### The strain normal to the plane of Pb5Te4S (I4/mmm) as a function of biaxial strain in the (001) plane

For Pb5Te4S (I4/mmm), which biaxial strain in the (001) plane brings the strain normal to the plane to 0.48 %, give or take 0.04 %? We find out by running PET-OMat-S in UPET. In this set of calculations, runs are possible at -1.5, -0.75, +0.75 and +1.5 % and nowhere in between.

At -0.75 %, the first result is 0.22 %.

We are too low at the moment. Recall that a crystal that is stretched in a plane usually gets thinner across it. Following that, we try -1.5 % next, which gives 0.48 %.

That is within the tolerance, so the search ends here after two runs.